**Screening of crystals that contain zirconium for a set effective hole mass**

This search looks among 9 crystals that contain zirconium for an effective hole mass of 0.59 mₑ, within 0.04 mₑ, calculating one candidate at a time with mBJ in VASP. Before these calculations, all structures were relaxed with PBEsol.

For the candidates, earlier calculations provide the band gap listed here.

```
candidate         structure  band gap (eV)
ZrSnPb2O6              I4mm            3.4
ZrHfSn2Pb4O12          Amm2            3.4
ZrHfTiPb3O9            P3m1            3.4
SrZrAl2O6             I-42m            3.9
CaZrAl2O6            P4/mmm            2.6
ZrNiGe         half-Heusler            0.7
Sr2ZrTiO6              Amm2            3.6
Li8ZrO6                 R-3            6.1
ZrSO                  P2_13            3.2
```

In earlier results for crystals that contain zirconium, crystals with a larger band gap mostly show a larger effective hole mass, and the candidates are chosen accordingly. For the first candidate, ZrHfTiPb3O9, the result is 0.77 mₑ. Since the result is too high, CaZrAl2O6 is chosen for its smaller band gap (2.6 eV). It gives 0.93 mₑ. CaZrAl2O6 moved the result away from the target. Band gap is evidently not the only factor, and the search continues. Since the result is too high, ZrNiGe is chosen for its smaller band gap (0.7 eV). It gives 0.60 mₑ. The search is complete, since this crystal's result is within the tolerance.